Target: a substitution energy of 0.43 eV within 0.10 eV, among 12 indium-doped crystals. Each candidate is calculated in turn with PBE in the unnamed code.

Earlier calculations provide the distance to the site's neighbours of every candidate, listed below.

| candidate | crystal structure | defect | mean distance to neighbours (Å) |
|---|---|---|---|
| Si3Ge3Sn2C2 | Cm | In-doped, cell of 30 atoms | 2.28 |
| Mg6AlSn | P-6m2 | In-doped, cell of 24 atoms | 3.17 |
| AuIrMo6 | Pm-3 | In-doped, cell of 32 atoms | 2.84 |
| AlGa3P4 | Amm2 | In-doped, cell of 32 atoms | 2.53 |
| Cs2SnCl6 | Fm-3m | In-doped, cell of 36 atoms | 2.55 |
| Y2Si2O7 | C2/m | In-doped, cell of 44 atoms | 2.21 |
| SrAl2GaSi | P-3m1 | In-doped, cell of 40 atoms | 2.81 |
| MgZn2O3 | P3m1 | In-doped, cell of 36 atoms | 2.11 |
| SiGe4Sn3 | Cm | In-doped, cell of 32 atoms | 2.67 |
| Li3Ag3Sn2 | Pmm2 | In-doped, cell of 32 atoms | 2.98 |
| BaSrSi4 | P-3m1 | In-doped, cell of 24 atoms | 2.59 |
| ScAl | CsCl type | In-doped, cell of 32 atoms | 2.98 |

Among indium-doped crystals, those with a larger distance to the site's neighbours have mostly had a lower substitution energy in earlier results, and the choice of candidates follows this.

1. Starting with In-doped Li3Ag3Sn2 gives 0.22 eV.
2. Since the value is too low, the search moves to a smaller distance to the site's neighbours: In-doped AuIrMo6 (2.84 Å), giving 0.09 eV.
3. Contrary to the rule of thumb, the value for In-doped AuIrMo6 departs from the target. Other factors than distance to the site's neighbours matter, and the search goes on. Since the value is too low, the search moves to a smaller distance to the site's neighbours: In-doped SrAl2GaSi (2.81 Å), giving 0.43 eV.

The result is within the tolerance, and this crystal is the one sought.